For AgPtRu2 (P3m1), the density depends on the pressure. Using PET-MAD-S 1.6 in UPET 0.3.1, we search for the pressure that gives 14.42 g/cm³, within 0.04 g/cm³. Consider only 0, 4, 8 and 12 GPa, since runs at any other setting are not possible here.

At 0 GPa, the calculation yields 14.12 g/cm³. With the value too low, the next setting is chosen on the side indicated by the fact that pressure raises the density. This is 4 GPa, and the result is 14.40 g/cm³. This lies within the tolerance, and the search ends.